Dependence of the minimum direct gap of Ga2B3N5 (Cm) on biaxial strain in the (010) plane

At which biaxial strain in the (010) plane does the minimum direct gap of Ga2B3N5 (Cm) equal 4.945 eV, within 0.010 eV? The question is answered by HSE06 calculations in VASP. No settings other than -1.5, -0.75, 0, +0.75 and +1.5 % are accessible to calculation.

Starting at 0 %, the calculation gives 5.108 eV. The value lies above the target. To establish the direction, a second run is made at +1.5 %, with the result 4.951 eV. This satisfies the tolerance. In total the search comprised two runs.